For MgO (rock salt), we look for the biaxial strain in the (111) plane giving a Debye temperature of 947.4 K, accepting results within 4.0 K. The calculations use PBEsol in Quantum ESPRESSO 7.5. Runs are possible at -3.6, -2.4, -1.2 and 0 % and at no other setting.

A first calculation at 0 % returns 920.8 K. With the first run at the limit of the range giving too low a value, the remaining settings all lie on one side of it. Of these, -1.2 % is taken next. The result is 945.0 K. As this falls within the tolerance, the search is complete after two runs.